Problem: determine the pressure that gives Nb4CN3 (Pmm2) a lattice parameter a of 2.948 Å ± 0.002 Å. Method: PBE, as run in VASP 6.6.1. For this question, the available settings are 0, 3, 6, 9 and 12 GPa only.

At 0 GPa, the starting point, the result is 2.986 Å. Result so far: too high. Physical basis for the next step: pressure usually shortens the lattice parameters. Next setting: 6 GPa, giving 2.966 Å. From a linear estimate based on the last two runs, the target should be reached at roughly 11.4 GPa. The nearest available setting is 12 GPa, so the next run is made there. It gives 2.947 Å. This meets the target of 2.948 Å within the tolerance. The search is complete.